# A search of crystals of space group C2/m for a specified minimum direct gap

Using MS2 in VASP, the minimum direct gap is calculated for one candidate after another, in order to find which of 12 crystals of space group C2/m reaches 5.24 eV within 0.20 eV. Before these calculations, the structures were relaxed with PBEsol.

Already known for all candidates is the mean atomic mass, listed in the table below.

```
candidate   mean atomic mass (u)
HfTi3O8                       38
ScInCu2O4                     44
Zr3GeO8                       40
MoPb2O5                       74
Si3GeO8                       24
Hf3GeO8                       61
Ba2LaAg5S6                    82
Al4RuOs                       67
Sc2Si2O7                      23
Y2Si2O7                       31
In2Si2O7                      36
Sc2O3                         28
```

The choice is guided by earlier results for crystals of space group C2/m: where the mean atomic mass is higher, the minimum direct gap mostly takes a smaller value. For Al4RuOs, the first candidate, the calculation gives 0.59 eV. To raise the result, the search moves to a lower mean atomic mass: Sc2Si2O7, with 23 u, gives 5.16 eV. This crystal therefore satisfies the condition, and the search ends after two runs.